We have 16 crystals of four elements and want one whose effective electron mass is 0.58 mₑ, give or take 0.06 mₑ. We calculate the effective electron mass for one candidate after another with r2SCAN in VASP 6.6.1. We don't relax the structures in these runs. That step uses PBEsol, a different method, and happens first.

Here is the band gap for each candidate, taken from earlier calculations.

```
candidate   structure  band gap (eV)
Al2GaInS6       P-3m1          1.242
Al2GaSb2P          Cm          1.027
YAl2GaN4        P-42m          2.340
AlGa2InSb4       Pmm2          0.606
Mg2ZrTiO6        I4/m          3.180
AlCuW2O8         C2/c          0.897
KNa5Au2O2      I4/mmm          1.203
Sc2GaInN4        R-3m          2.133
AlGaIn3N5          Cm          0.807
Rb2KBiF6        Fm-3m          5.302
Li4YTaO6           C2          4.548
Ba2YInSe5      Cmc2_1          1.564
LaYAl2O6          R32          5.171
In2SiGeO7          Cm          3.153
MgZnCd2Se4         Pm          1.708
Sc2GaInO6          Cm          3.402
```

Here the band gap helps us. For crystals of four elements, earlier results show that a larger band gap mostly means a larger effective electron mass, so we pick candidates accordingly.

Our first calculation, for Li4YTaO6, gives an effective electron mass of 0.88 mₑ. Too high. We move to a smaller band gap and take Mg2ZrTiO6, whose band gap is 3.180 eV. It gives 0.95 mₑ. Here Mg2ZrTiO6 pulls us away from the target, contrary to what band gap suggests. So band gap is not all that matters, and we continue. Since we're above the target, we try Sc2GaInN4, with its smaller band gap of 2.133 eV. It gives 0.62 mₑ. So this is the crystal we are looking for, and we stop after three runs.